**A search of crystals that contain tellurium for a given volume per atom**

The task is to find, among 9 crystals that contain tellurium, one with a volume per atom of 23.10 Å³, within 0.90 Å³. Candidates are calculated one by one with PET-OMat-S in UPET. The mean atomic mass is known for every candidate. It is given below:

```
candidate,mean atomic mass (u)
SnPb4TeS4 (R3m),120.33
CdPbTe2 (Pmc2_1),143.70
Ba2CaTeO6 (Fm-3m),53.83
LiNbTeO6 (R3),35.94
MgZnHgTe3 (Imm2),112.18
Li2AlGaTe2Se2 (P1),65.47
AlCuTeS (I2_12_12_1),62.55
Ru2Sb2TeS (P2_1),100.89
SiTeO4 (Cmmm),36.61
```

Earlier results for crystals that contain tellurium show that a higher mean atomic mass mostly goes with a larger volume per atom. This guides the choice among these candidates.

We start with Ba2CaTeO6, which gives 15.39 Å³. Too low. Next comes Li2AlGaTe2Se2, whose mean atomic mass is higher at 65.47 u. Its result is 27.09 Å³. A linear estimate from the last two results points to a mean atomic mass of about 61.50 u. The closest candidate left is AlCuTeS, with 62.55 u. Its result is 23.02 Å³. This crystal is the one we were looking for. The search ends after three runs.